Crystals that contain gallium: screening by band gap

The question here is which of the 10 crystals that contain gallium comes to a band gap of 0.48 eV, to within 0.04 eV. Calculations are done one candidate at a time, with WC in FLEUR. Geometry relaxation was done separately with PBEsol, and the resulting structures were used as they stood. Each candidate's mean atomic mass, known in advance, is as follows.

```
candidate   structure  mean atomic mass (u)
Mn3Ga           Fm-3m                    59
La2AlGaO6      P4/mmm                    47
GaN         rock salt                    42
AlGaIn2S5O         Cm                    50
GaIn3SbP3        Pmm2                    79
Ti2GaRh          Pmmm                    67
NbVGa6           C2/m                    70
Sc2GaAs2P       P-6m2                    57
GaInN2            R3m                    53
AlGa2Ag3O6       C2/m                    49
```

The choice was guided by earlier results for crystals that contain gallium: where the mean atomic mass is higher, the band gap is mostly smaller.

GaIn3SbP3 is calculated first and gives 0.00 eV.

To bring the value up, a candidate with a lower mean atomic mass is needed. Ti2GaRh, whose mean atomic mass is 67 u, gives 0.00 eV.

With the result too low, the next choice is Mn3Ga, which has a lower mean atomic mass (59 u). The calculation gives 0.00 eV.

Too low. Moving to a lower mean atomic mass, the search takes GaInN2, at 53 u, which returns 0.18 eV.

Taking the last two results as points on a straight line places the target at a mean atomic mass near 43 u. With 42 u, GaN is the nearest remaining candidate. It gives 0.51 eV.

This crystal meets the target within the tolerance, and the search finished after five runs.